Search among ruthenium-doped crystals for a target maximum gap near the Fermi level

This report covers a search among 11 ruthenium-doped crystals for a maximum gap near the Fermi level of 1.4 eV within 0.1 eV. Each candidate is calculated separately with r2SCAN in VASP.

Earlier calculations give the following values of distance to the site's neighbours for the candidates.

```
candidate  crystal structure                      defect  mean distance to neighbours (Å)
RhBO3                   R-3c  Ru-doped, cell of 40 atoms                           2.0409
CoSb3                   Im-3  Ru-doped, cell of 32 atoms                           2.5911
Si                   diamond  Ru-doped, cell of 54 atoms                           2.3214
SrCaOsH6               F-43m  Ru-doped, cell of 36 atoms                           1.7127
MgRh2O4               spinel  Ru-doped, cell of 28 atoms                           2.0719
InP              zinc blende  Ru-doped, cell of 32 atoms                           2.2809
PbTe               rock salt  Ru-doped, cell of 32 atoms                           2.7890
Re2MoSe4                  P1  Ru-doped, cell of 28 atoms                           2.6123
InN                 wurtzite  Ru-doped, cell of 48 atoms                           1.9700
YVO4                I4_1/amd  Ru-doped, cell of 36 atoms                           1.8116
FeSi                   P2_13  Ru-doped, cell of 32 atoms                           2.5721
```

In earlier results for ruthenium-doped crystals, distances to the site's neighbours and maximum gaps near the Fermi level mostly moved in opposite directions: a larger distance to the site's neighbours, a smaller maximum gap near the Fermi level. This trend guides the selection here.

First candidate: Ru-doped RhBO3. Calculated maximum gap near the Fermi level: 0.8 eV. The result is too low. Ru-doped SrCaOsH6, with a smaller distance to the site's neighbours (1.7127 Å), follows and gives 2.8 eV. The last two results, joined by a straight line, point to a distance to the site's neighbours of roughly 1.9424 Å. Next: Ru-doped InN (1.9700 Å), result 0.3 eV. Linear estimate from the last two points: distance to the site's neighbours about 1.8568 Å. The closest remaining candidate is Ru-doped YVO4, at 1.8116 Å, which yields 1.4 eV. The value agrees with 1.4 eV within tolerance, which identifies this crystal as the one being searched for.